Which of 13 crystals of three elements reaches an effective electron mass of 0.296 mₑ, within 0.030 mₑ? Candidates are calculated one after another with WC in Quantum ESPRESSO. All structures had been relaxed with PBEsol before these calculations. The minimum direct gap of each candidate is known from earlier calculations and is listed below.

```
candidate                  minimum direct gap (eV)
MgCd2Te3 (P3m1)                              0.985
GaInN2 (R-3m)                                0.553
MgCdTe2 (P3m1)                               1.270
NaNbO3 (Amm2)                                2.963
MgZnTe2 (P-4m2)                              1.511
MgTiO3 (cubic perovskite)                    2.286
LaYO3 (P3m1)                                 4.338
Ta3NbO10 (Amm2)                              2.798
AlInAs2 (R3m)                                0.437
HfGeO4 (P-42_1m)                             2.496
ZrGeO4 (P-4m2)                               1.084
Y3AlO6 (R3)                                  4.662
B3P2N (P3m1)                                 0.999
```

Among crystals of three elements, a larger minimum direct gap has mostly gone with a larger effective electron mass in earlier results. The search uses this to choose candidates.

First run: Y3AlO6, giving 0.528 mₑ. To bring the value down, NaNbO3 (minimum direct gap 2.963 eV, so smaller) is tried: 0.475 mₑ. The value is too high. MgTiO3, whose minimum direct gap is smaller at 2.286 eV, gives 0.316 mₑ. With this result inside the tolerance, this crystal is the answer. The search ends.